We ask which of 15 crystals of four elements has a minimum direct gap of 2.12 eV, within 0.10 eV. The minimum direct gap is calculated with PBE in VASP 6.6.1, one candidate at a time.

Each candidate's volume per atom is known from earlier calculations. These values are shown below.

```
candidate	volume per atom (Å³)
Nb2PbAs2O9 (I4/mmm)	12.891
Mg2Zn2SeS3 (P3m1)	22.459
Zn4CdSe4S (R3m)	24.047
La2YScO6 (P-3m1)	16.515
Zn4HgTeSe4 (Imm2)	26.096
AlGaCu2Te4 (I-4)	28.219
BaSr2Ti3O9 (P4/mmm)	12.537
Mg4ZrSiO8 (C2/m)	11.030
CsBa2AsBr2 (P-6m2)	42.569
Zn5Te2SeS2 (I-4m2)	24.375
Na2HfWO6 (C2)	14.107
KZr2AlO6 (Amm2)	18.629
Na2ZnSi2O6 (Fdd2)	13.404
AlGa2In2N5 (C222_1)	13.114
TiPbSO2 (Amm2)	16.363
```

Within crystals of four elements, earlier results link a larger volume per atom to a smaller minimum direct gap in most cases, which offers a guide for the search.

The first candidate is TiPbSO2, and its minimum direct gap comes out as 1.54 eV. As the value is too low, the next candidate should have a smaller volume per atom. For Nb2PbAs2O9, with 12.891 Å³, the calculation gives 1.38 eV. Against the guiding tendency, Nb2PbAs2O9 ends up further from the target, a reminder that the volume per atom is not all that counts. We carry on. Being below the target, this result leads us to Mg4ZrSiO8, which has a smaller volume per atom of 11.030 Å³. The calculation returns 3.25 eV. This is too high, so a crystal with a larger volume per atom is chosen next: BaSr2Ti3O9, with a volume per atom of 12.537 Å³. It gives 2.06 eV. This crystal is therefore the one being looked for, and the search stops.